This search asks which biaxial strain in the (001) plane gives Sr2ZrTiO6 (P4/mcc) a density of 5.261 g/cm³, to within 0.010 g/cm³. Each step is a PBEsol calculation in Quantum ESPRESSO. Each candidate setting must come from this list: 0, +1, +2 and +3 %.

At 0 %, the calculation returns 5.342 g/cm³. So far the result is too high, and physics points the way: stretching a crystal usually lowers its density. The search therefore tries +1 % and obtains 5.267 g/cm³. That is within the tolerance, so the search stops here.